Problem: find the biaxial strain in the (001) plane for which the maximum zone-centre phonon frequency without LO shift of CoSi2 (fluorite) equals 377.4 cm⁻¹ within a tolerance of 1.0 cm⁻¹. Calculations use r2SCAN in GPAW. Consider only -3, -2, -1 and 0 %, since runs at any other setting are not possible here.

A first calculation at -2 % gives 365.1 cm⁻¹. The first value lies below the target. A second run at -3 % is needed to find the direction, and it yields 377.7 cm⁻¹. Since this agrees with the target 377.4 cm⁻¹ within the tolerance, the search stops here.